Search over biaxial strain in the (0001) plane for Al5InN6 (P3m1), target minimum direct gap 1.38 eV within 0.02 eV, using LDA in VASP. The settings are limited to -2.4, -1.6, -0.8 and 0 %.

Run 1, at -0.8 %, gives 1.52 eV. Too high, and the direction is not yet known, so a second run at -1.6 %: 1.43 eV.

A straight line through the last two runs reaches the target near -2.04 %. The nearest available setting is -2.4 %, which gives 1.34 eV. No setting meets the target. The target of 1.38 eV lies between the results for -2.4 % and -1.6 %, but neither is within tolerance. Closest is -2.4 %, with 1.34 eV. A straight line between the two results reaches the target at about -2.04 %.